At which share of Al replaced by In does the Debye temperature of Al2O3 (R-3c) reach 506.2 K, within 30.0 K? This is determined by calculations with PBEsol in the unnamed code. No settings other than 0, 25, 50, 75 and 100 % were considered in the calculations.

At 50 %, the first run yields 618.0 K.

As the value is too high and a single run gives no direction, a further run at 0 % is required. It gives 1004.3 K.

The last two runs, joined by a straight line, place the target at about 64 %. At 75 %, the nearest setting available, 498.1 K is obtained.

The deviation from the target is within the tolerance. The search was therefore closed.